For Al2NiRu (P4/mmm), the goal is a Fermi velocity of 5.82 ×10⁵ m/s within 0.02 ×10⁵ m/s, and the biaxial strain in the (001) plane that gives it is sought through LAK calculations in VASP 6.6.1. Only the settings -1.6, -0.8, 0, +0.8 and +1.6 % were available for the runs.

Starting at 0 %, the calculation gives 5.57 ×10⁵ m/s. This is too low, and one run does not show which way to go, so a second run is made at +0.8 %. It gives 5.71 ×10⁵ m/s. Linear estimation from the last two runs gives about +1.43 %. At +1.6 %, the closest setting available, the result is 5.82 ×10⁵ m/s. Here the target of 5.82 ×10⁵ m/s is met within the tolerance, after three runs in total.